Task: find the pressure at which the minimum direct gap of Y3ZnTlP4 (P-43m) reaches 2.13 eV, within 0.01 eV. Calculations with HSE06@PBE in GPAW 26.7.0 answer this. These calculations used structures already relaxed with PBE. At 0, 1, 2 and 3 GPa a run is possible, and at no other setting.

A first calculation at 1 GPa returns 2.24 eV. The value exceeds the target. To find the direction, a second run is made at 0 GPa. Result: 2.28 eV. A straight line through the last two runs reaches the target near 3.8 GPa. The nearest available setting is 3 GPa, which gives 2.13 eV. This lies within the tolerance. Done in three runs.